Target for ZrTiSe4 (P-4m2): density of 5.821 g/cm³, tolerance 0.010 g/cm³. The setting varied is pressure. Calculations use PET-OMAD-S in UPET 0.3.1. We can compute at 0, 0.5, 1 and 2 GPa, and at no setting in between.

At 0.5 GPa the result is 5.758 g/cm³.

Current result: too low. Because pressure raises the density, 2 GPa is the setting to try next. The run gives 5.866 g/cm³.

A straight line through the last two runs reaches the target near 1.37 GPa. Nearest available setting 1 GPa gives 5.795 g/cm³.

No setting meets the target. 1 GPa and 2 GPa are neighbours, and 5.821 g/cm³ lies between their results, but neither result is within tolerance. The closest is 1 GPa at 5.795 g/cm³. A straight line between the two results reaches 5.821 g/cm³ at about 1.37 GPa.

All runs described above are listed below in the order they were made.

| pressure (GPa) | density (g/cm³) |
|---|---|
| 0.5 | 5.758 |
| 2 | 5.866 |
| 1 | 5.795 |